### A search of films with (10-10) faces for a prescribed surface energy

The target is a surface energy of 2.37 J/m², with a tolerance of 0.10 J/m², and the candidates are 13 films with (10-10) faces. Their surface energy is calculated individually with PBEsol in the unnamed code.

The following table lists the candidates together with their mean nearest-neighbour distance, taken from earlier calculations.

```
candidate           crystal structure    film  mean nearest-neighbour distance (Å)
CdSe(10-10)                  wurtzite   7.4 Å                                 2.57
TiGaNi(10-10)                   P-62m  17.4 Å                                 2.46
FeNi(10-10)                      R-3m   4.3 Å                                 2.37
Co3IrRu2(10-10)                 P-3m1   6.8 Å                                 2.45
Ta2N(10-10)                     P-31m   9.1 Å                                 2.09
Zr2NbC2N(10-10)                 P-3m1   5.6 Å                                 2.10
Ba2TiMnSe6(10-10)               P-3m1  12.0 Å                                 2.61
Ti3Sn(10-10)                 P6_3/mmc   5.1 Å                                 2.75
TiPdGe(10-10)                   P-62m  18.9 Å                                 2.54
ScGaN2(10-10)                    R-3m   5.4 Å                                 1.93
CoCu2Au3Sn6(10-10)              P-3m1   7.2 Å                                 2.62
CuAuSn2(10-10)                  P-3m1  11.0 Å                                 2.64
HfN(10-10)                  NiAs type   5.4 Å                                 2.16
```

The selection relies on a trend found earlier for films with (10-10) faces: a larger mean nearest-neighbour distance mostly accompanies a lower surface energy. The first calculation, for CdSe(10-10), yields a surface energy of 0.30 J/m². This is too low, so a crystal with a smaller mean nearest-neighbour distance is taken next: Ta2N(10-10), with a mean nearest-neighbour distance of 2.09 Å. It gives 3.18 J/m². By a linear estimate, the target corresponds to a mean nearest-neighbour distance of about 2.22 Å. The candidate nearest to this, HfN(10-10) at 2.16 Å, yields 2.29 J/m². This is the crystal that was looked for, and the search stops here.